The aim is to find the biaxial strain in its plane at which AlGa2In3Se6 (single layer) has a film height of 5.13 Å, within 0.01 Å. Each run is an rVV10 calculation in the unnamed code. The available settings are 0, +1.2, +2.4 and +4.8 %, and no others can be run.

Starting at 0 %, the calculation gives 5.17 Å. An end setting was tried first, and the value it gave lies above the target. The remaining candidates are therefore all on one side. +2.4 % is next and yields 5.08 Å. By a linear estimate from the last two runs, the target lies at about +1.1 %. The next run uses the nearest setting, +1.2 %, and gives 5.13 Å. This result is close enough to the target, so no further run is needed.